### Finding the pressure at which Hf3TiO8 (I-42m) reaches a target mean nearest-neighbour distance

Here the pressure is varied until the calculated mean nearest-neighbour distance of Hf3TiO8 (I-42m) lies within 0.001 Å of 1.944 Å. All runs use PET-OMAD-S+D3(BJ) in UPET. Runs are possible only at the following settings: 0, 4, 8, 12 and 16 GPa.

At 0 GPa, the starting point, the result is 1.962 Å. It is known that pressure usually brings the atoms closer together. With the value so far too high, the workflow continues on the side this indicates and calculates 4 GPa, which yields 1.957 Å. The linear estimate from the last two runs is about 14.4 GPa. Taking the nearest available setting, 16 GPa, the calculation gives 1.943 Å. This result lies within the tolerance around the target of 1.944 Å, so the search stops here after three runs.